# Finding the strain along [001] under uniaxial stress that gives Al3SbAs2 (I-4m2) a set mean nearest-neighbour distance

Using r2SCAN in the unnamed plane-wave code, we searched for the strain along [001] under uniaxial stress giving a mean nearest-neighbour distance of 2.5091 Å for Al3SbAs2 (I-4m2), to within 0.0004 Å. Only the settings -1.5, -0.75, 0, +0.75 and +1.5 % were accessible to the calculations.

Starting at +0.75 %, we obtained 2.5115 Å.

The value was too high. Since stretching a crystal usually moves its atoms apart, the next run used 0 %, which gave 2.5092 Å. This met the target of 2.5091 Å within the tolerance after two runs in total.